## Search for the pressure that gives VC (rock salt) a target change in volume per atom

At which pressure does VC (rock salt) have a change in volume per atom of -4.081 %? A deviation of up to 0.200 % is accepted. The search uses PBEsol calculations run in ABINIT 10.8.3. Runs are possible only at the following settings: 5, 10, 15 and 20 GPa.

At 10 GPa, the first run gives -2.822 %. This is above the target. A second point is needed to see the trend. It is taken at 15 GPa and gives -4.110 %. This lies within the tolerance. The search ends after two runs. The exact target of -4.081 % corresponds to about 14.89 GPa. This follows from interpolation between runs.